# Finding the strain along [1-100] under uniaxial stress that gives ZrHfS4 (P-3m1) the wanted volume per atom

The question is at which strain along [1-100] under uniaxial stress the volume per atom of ZrHfS4 (P-3m1) comes to 21.341 Å³, within 0.020 Å³. It is settled by MACE-MPA-0+D3(BJ) calculations run in MACE. The settings open to us are limited to -4.5, -3, -1.5 and 0 %.

At -1.5 % the result is 21.662 Å³. Stretching a crystal usually gives it more volume. With the current value too high, that points to -4.5 %, which gives 21.352 Å³. This is within the tolerance, so the search ends.